# Searching crystals that contain zinc for a target band gap

Which of these 12 crystals that contain zinc has a band gap of 0.71 eV, within 0.05 eV? We calculate the band gap one candidate at a time with WC in PySCF. Before these calculations, we relaxed all structures with PBEsol. Below is the mean atomic mass for every candidate, known before the search starts.

```
candidate       structure  mean atomic mass (u)
Zn2SeS               P3m1                 60.45
ZnPbSeS            P4/mmm                 95.90
ZnO             rock salt                 40.69
LaZn2         cubic Laves                 89.89
Zn2CdO3              P3m1                 48.53
Zn3SiGe2C3S3         P31m                 41.81
Zn2CdS3              P3m1                 56.56
Zn2CdSe3             P3m1                 80.01
GdZn2         cubic Laves                 96.00
GdZn            CsCl type                111.31
CdZnS2              P-4m2                 60.48
Zn2CdTe3             P3m1                104.33
```

We lean on earlier results for crystals that contain zinc, in which a higher mean atomic mass mostly goes together with a smaller band gap. Our first calculation, for Zn2CdO3, gives 0.00 eV. Too low. Going to a lower mean atomic mass, we tried ZnO (40.69 u) and got 0.73 eV. This crystal meets the target of 0.71 eV, which completes the search.